Searching crystals that contain selenium for one with the wanted density

Among 12 crystals that contain selenium, the aim was to find one whose density is 5.1 g/cm³, give or take 0.1 g/cm³. Each candidate was calculated in turn with r2SCAN, using VASP. The mean atomic mass of every candidate is already known and is listed below.

```
candidate   structure  mean atomic mass (u)
SnSe         P4_2/mmc                 98.84
In4SeSO4        P-6m2                 63.43
SnPb2Te2Se      P-3m1                144.55
Mg6WSeO12         R-3                 30.03
Zn5Te4Se           Cm                 91.63
CdPbSe2        I4/mcm                119.39
MgAg2SnSe4        I-4                 84.33
Hg4PbTe4Se        R3m                159.89
MgHg3Se2S2        R3m                106.02
Cd2PbTe2Se         Cm                127.70
Y4AsPSe3        P-6m2                 77.60
ZnAl2Se4          I-4                 62.18
```

For crystals that contain selenium, previous results suggest that where the mean atomic mass is higher, the density is mostly higher too. I let that guide the search.

The search began with SnSe, giving 5.4 g/cm³. Being above the target, this pointed towards a lower mean atomic mass, so I took Zn5Te4Se next, with a mean atomic mass of 91.63 u, and got 5.6 g/cm³. So Zn5Te4Se broke the rule of thumb by moving away from the target, and the mean atomic mass isn't all that matters. The search carries on from here. Since the result is above the target, I picked Y4AsPSe3, whose mean atomic mass is lower, at 77.60 u. It came out at 4.7 g/cm³. A linear estimate from the last two points suggests a mean atomic mass of roughly 83.84 u. The closest remaining candidate is MgAg2SnSe4 at 84.33 u, which gave 5.1 g/cm³. So this is the crystal in question, and the search ended after four runs.